The question here is which of 14 crystals of the CsCl type has an elastic constant C44 of 131 GPa, to within 3 GPa. I calculated the elastic constant C44 of the candidates one after another with LDA, using VASP.

Earlier calculations provide the volume per atom for each of the candidates. These values are collected in the table below.

```
candidate  volume per atom (Å³)
MnZn                     12.215
AlRh                     12.883
FePd                     13.025
CaTl                     26.505
MgAg                     16.997
ZnAu                     14.921
TiZn                     14.425
ScCd                     20.376
AlPd                     13.793
MnMo                     12.647
ZnAg                     14.612
ZnCu                     11.908
AlIr                     13.203
VRu                      12.850
```

I chose candidates using a trend seen in earlier results for crystals of the CsCl type: those with a larger volume per atom mostly have a lower elastic constant C44. My first calculation was for TiZn, giving 113 GPa. The value falls short of the target. I therefore chose a candidate with a smaller volume per atom, namely MnZn (12.215 Å³), and obtained 132 GPa. With this result inside the tolerance, I identified this crystal as the one sought.